Calculations with PBEsol in Quantum ESPRESSO 7.5 are used to find at which biaxial strain in the (001) plane the density of ZrSi2GeO8 (C2/m) equals 5.037 g/cm³, within 0.006 g/cm³. Calculations are available only at 0, +0.8, +1.6 and +2.4 %.

Starting at +2.4 %, the result is 4.996 g/cm³. The value found up to this point is too low. Stretching a crystal usually lowers its density, so the search moves to +0.8 %, where the result is 5.073 g/cm³. A linear estimate from the two latest runs gives about +1.55 %. Running at +1.6 %, the closest available setting, yields 5.035 g/cm³. The target is reached within the tolerance, and the search finishes here.